# Selection of a crystal with a given effective electron mass from crystals of space group P4/mmm

This page records a search among 10 crystals of space group P4/mmm for an effective electron mass of 0.31 mₑ, within 0.02 mₑ. Each candidate is calculated in turn with PBE in VASP 6.6.1.

Values of band gap, known for each candidate from previous calculations, are summarised in the following table.

```
candidate	band gap (eV)
BaCaHf2O6	3.6
CsRbSn2I6	0.5
CsGeIBr2	0.6
SiPbB12	0.4
CaCdF4	4.0
BaSrTi2O6	1.7
BaCaZr2O6	3.2
BaCaTi2O6	1.8
Sr3Ti2PbO9	0.6
LiSn2BiO6	1.6
```

The candidates were chosen with the help of a trend seen in earlier results for crystals of space group P4/mmm: where the band gap is larger, the effective electron mass is mostly larger as well. The first candidate is CaCdF4, for which 0.51 mₑ is obtained. Too high a value is found, so the search moves to a smaller band gap. For BaCaZr2O6, with 3.2 eV, 0.51 mₑ is obtained. With the result above the target, BaSrTi2O6 is calculated next, as its band gap of 1.7 eV is smaller. This yields 0.59 mₑ. The result for BaSrTi2O6 moved away from the target, against the rule of thumb, so the band gap is not all that counts. The search is continued. Since the value is too high, a smaller band gap is looked for. SiPbB12 (0.4 eV) is chosen and gives 0.30 mₑ. The target of 0.31 mₑ is met within the tolerance, so this crystal is the one that was looked for.